## Matching a wanted effective hole mass within crystals that contain aluminium

LDA calculations in FLEUR MaX-R8.1, one candidate at a time, are used to find which of 10 crystals that contain aluminium has an effective hole mass of 1.62 mₑ to within 0.06 mₑ. All geometries come from a prior relaxation with r2SCAN.

Each candidate's minimum direct gap is already known from earlier calculations, as listed below.

```
candidate          structure  minimum direct gap (eV)
AlSb                wurtzite                     0.91
SrHfAl2O6             P4/mmm                     2.71
AlGa5N6                   R3                     2.28
La2YAl3O9              P-3m1                     3.41
Sc2AlIn3N6              C2/m                     2.35
Sc2AlN3                 C2/m                     0.36
ScAlO3      cubic perovskite                     2.24
AlInCu2O4               P2/m                     1.18
LaAlO3                  R-3c                     3.83
GaAlSb2                P-4m2                     0.34
```

In earlier results for crystals that contain aluminium, minimum direct gap and effective hole mass mostly rise together: a larger minimum direct gap goes with a larger effective hole mass. The next candidate is chosen on that basis.

AlSb is calculated first and gives 0.19 mₑ. Below target. Next is LaAlO3, with a larger minimum direct gap of 3.83 eV: 1.61 mₑ. The result is close enough to 1.62 mₑ, and the search ends with this crystal.